We ask at which biaxial strain in the (0001) plane the mean nearest-neighbour distance of WMoTe4 (P-6m2) reaches 2.737 Å, within 0.001 Å. We answer this with rev-vdW-DF2 calculations in VASP. Calculations are available only at 0, +0.5, +1 and +1.5 %.

The initial setting is 0 %. It yields 2.734 Å.

The current result is too low. It is known that stretching a crystal usually moves its atoms apart. This points to +0.5 %, which yields 2.737 Å.

The target, 2.737 Å, is thus met within the tolerance. In total the search took two runs.